# A target band gap for MgHCl (P6_3/mmc) and the biaxial strain in the (11-20) plane that yields it

At which biaxial strain in the (11-20) plane does the band gap of MgHCl (P6_3/mmc) reach 4.718 eV, within 0.008 eV? We answer this with calculations using B3LYP in Quantum ESPRESSO. The atomic positions and cells had already been relaxed with r2SCAN. Only a fixed set of settings is available. These are 0, +0.75, +1.5 and +2.25 %.

A first run at +0.75 % gives 4.661 eV. The value falls short of the target. A second run is needed to see the trend. At 0 % we get 4.718 eV. The tolerance is met. The search took two runs in total.